We want the Fermi velocity of PtTe2 (CdI2 type) to come to 5.18 ×10⁵ m/s, within 0.01 ×10⁵ m/s, and ask which biaxial strain in the (10-10) plane achieves this. The answer comes from PBE+SOC calculations in the unnamed plane-wave code. The atomic positions and cell shapes come from an earlier relaxation with PBE. Only the settings -1.5, -1, -0.5 and 0 % are open to calculation, and no values in between can be tried.

We begin at 0 % and obtain 5.00 ×10⁵ m/s. Starting at an end of the range gave a value that was too low. That leaves a single direction to search in, and the next choice is -0.5 %. It yields 5.06 ×10⁵ m/s. A linear estimate from the last two runs puts the target near -1.50 %. The nearest setting we can use is -1.5 %, and it gives 5.18 ×10⁵ m/s. The search is finished, since this value is close enough to 5.18 ×10⁵ m/s. It took three runs.